Looking through crystals that contain oxygen for a crystal with a given density

Among 11 crystals that contain oxygen, we look for a density of 7.10 g/cm³, give or take 0.30 g/cm³. The candidates are calculated one after another using r2SCAN+D3(BJ) in the unnamed code. Here are the candidates together with their known mean atomic mass.

\begin{tabular}{lr}
\hline
candidate & mean atomic mass (u) \\
\hline
AgHgAsO3 (Cc) & 71.90 \\
HfSiO4 (I4\_1/amd) & 45.10 \\
H2C6S2I2O (P-1) & 31.38 \\
ZnSn2O3 (P2\_1/m) & 58.47 \\
BaSrTi2O6 (Cm) & 41.67 \\
TiO2 (P3\_221) & 26.62 \\
LuGaO3 (Imm2) & 58.54 \\
HfO2 (P4\_2/nmc) & 70.16 \\
WMoO4 (Cm) & 57.30 \\
Mg2SiSnO6 (R3) & 29.14 \\
SiO2 (P6\_322) & 20.03 \\
\hline
\end{tabular}

In earlier results for crystals that contain oxygen, mean atomic mass and density mostly rise together: a higher mean atomic mass tends to mean a higher density. We start with WMoO4, whose density comes out as 8.41 g/cm³. We need to come down, so we try a lower mean atomic mass: HfSiO4 at 45.10 u, which gives 6.99 g/cm³. That matches the target of 7.10 g/cm³, so this is the crystal we were looking for, found after two runs.